# The elastic constant C44 as a criterion for choosing among crystals of space group P-6m2

Which of 11 crystals of space group P-6m2 has an elastic constant C44 of 77.06 GPa, within 5.00 GPa? The elastic constant C44 is calculated for one candidate at a time with PET-OMat-S in UPET.

Previous calculations supply the mean nearest-neighbour distance for all candidates. They are listed below.

\begin{tabular}{lr}
\hline
candidate & mean nearest-neighbour distance (Å) \\
\hline
Si3GePb2 & 2.52 \\
La2Co2I & 2.84 \\
Cu2AuSn & 2.57 \\
Ta2W3CN4 & 2.19 \\
RuMo3Si4 & 2.49 \\
Ti2MoSiC2 & 2.21 \\
Co2GeP & 2.33 \\
NiIr11 & 2.70 \\
Cr3In2Fe3 & 2.47 \\
TaAl6W & 2.78 \\
Na6SiS & 2.94 \\
\hline
\end{tabular}

Among crystals of space group P-6m2, a larger mean nearest-neighbour distance has in earlier results mostly gone together with a lower elastic constant C44. The search draws on this tendency.

A first calculation for Ta2W3CN4 gives an elastic constant C44 of 99.87 GPa. The value lies above the target. A larger mean nearest-neighbour distance is called for, and Co2GeP, at 2.33 Å, gives 119.68 GPa. For Co2GeP, the value moved the wrong way. So the mean nearest-neighbour distance does not decide the matter alone. The search proceeds. Since the value is too high, the next candidate should have a larger mean nearest-neighbour distance. For RuMo3Si4 (2.49 Å), the result is 164.69 GPa. Contrary to the rule of thumb, RuMo3Si4 takes the result further from the target. Other factors besides the mean nearest-neighbour distance must play a part. We go on. Since the value is too high, the next candidate should have a larger mean nearest-neighbour distance. For La2Co2I (2.84 Å), the result is 19.07 GPa. The straight line through the previous two results points to a mean nearest-neighbour distance of about 2.70 Å. The nearest candidate left is NiIr11, whose mean nearest-neighbour distance is 2.70 Å. The result is 75.26 GPa. With this result the target is met within the tolerance. This crystal is the answer, and the search took five runs.